Problem: at which biaxial strain in the (0001) plane does the volume per atom of Ru (hcp) reach 13.98 Å³, within 0.02 Å³? I answer this with PET-OMat-S calculations in UPET. Only the following settings can be computed: -1, -0.5, 0, +0.5 and +1 %.

A first run at 0 % yields 13.77 Å³. +0.5 % is the next setting I try, because the value is too low and stretching a crystal usually gives it more volume. It yields 13.87 Å³.

I draw a straight line through the last two results. It meets the target near +1.05 %, so I run at +1 %, the closest setting, and get 13.97 Å³. This is within the tolerance, so the search ends here after three runs.

All runs from the steps above are listed below in the order I made them.

| strain (%) | volume per atom (Å³) |
|---|---|
| 0 | 13.77 |
| 0.5 | 13.87 |
| 1 | 13.97 |